At what pressure does the density of NiRu2SiGe2 (P3m1) reach 9.538 g/cm³, to within 0.020 g/cm³? We answer this with calculations using PBEsol in VASP 6.6.1. Runs are available only at 0, 3, 6, 9 and 12 GPa, and no intermediate settings may be used.

We begin at 0 GPa and obtain 9.293 g/cm³. So far the value is too low. Since pressure raises the density, the next setting should lie on the side that corrects this, and we therefore try 3 GPa, which gives 9.421 g/cm³.

A linear estimate from the last two points puts the target at roughly 5.7 GPa, so the next run is at 6 GPa, the nearest setting we can use. It yields 9.542 g/cm³. That is close enough to 9.538 g/cm³ to meet the tolerance, and the search is therefore finished.